Screening crystals that contain sulfur for a target density

Calculations with optB88-vdW in VASP were run on one candidate at a time to find which of 14 crystals that contain sulfur had a density of 4.04 g/cm³, within 0.20 g/cm³.

The candidates and their known mean atomic mass were as follows.

| candidate | structure | mean atomic mass (u) |
|---|---|---|
| GeS | Pnma | 52.34 |
| Li2BeSnS4 | I-4 | 33.73 |
| WS3 | ReO3 type | 70.00 |
| Cd2TeS | R3m | 96.12 |
| MgS | rock salt | 28.18 |
| Sn2SeS | R-3m | 87.11 |
| Al2TeS | P4/mmm | 53.41 |
| K3NaS2O8 | P-3m1 | 23.74 |
| WSnS4 | P-6m2 | 71.80 |
| Sn3SeS2 | P-3m1 | 83.20 |
| CdS | wurtzite | 72.23 |
| Bi2SO2 | Pnnm | 96.40 |
| Pb2TeS | P4/mmm | 143.51 |
| CoSbS | Pmn2_1 | 70.92 |

Candidates were picked using a trend seen in earlier results for crystals that contain sulfur, where those with a higher mean atomic mass mostly showed a higher density. K3NaS2O8 was calculated first and gave 2.74 g/cm³. The value was too low. The search moved to a higher mean atomic mass with GeS (52.34 u), which gave 4.00 g/cm³. This crystal met the tolerance, and the search ended with it. In total, two runs were made.